### Screening of films that contain selenium for a target ionisation energy

An ionisation energy of 5.53 eV, within 0.07 eV, is the target for a search among 8 films that contain selenium. The calculations use HSE06 in the unnamed plane-wave code, one candidate after another. The following table lists the band gap for every candidate, taken from earlier calculations.

```
candidate,crystal structure,film,band gap (eV)
Mg2CdSe3(010),Cc,12.7 Å,3.077
Pb5Te3Se2(11-20),R-3m,8.9 Å,1.482
Mg2Cd3Te3Se2(010),Cm,8.9 Å,2.648
Cu2GeSe2S(100),Cmc2_1,11.5 Å,1.496
Sr5TeSe4(100),I4/m,9.9 Å,2.994
Mg6Se5S(010),C2/m,11.5 Å,2.147
Ag2SeO4(001),Fddd,6.3 Å,3.115
ZnCd4Te4Se(100),I-4m2,9.0 Å,2.122
```

Earlier results for films that contain selenium show that those with a larger band gap mostly have a higher ionisation energy. This guides the choice among the candidates.

The calculation for Pb5Te3Se2(11-20) comes first and yields 5.04 eV. Too low, so the search moves to a larger band gap. The choice is ZnCd4Te4Se(100), with 2.122 eV, which gives 5.80 eV. To lower the result, a crystal with a smaller band gap is taken: Cu2GeSe2S(100) (1.496 eV). Its result is 5.48 eV. This is the crystal that was looked for, and the search stops here.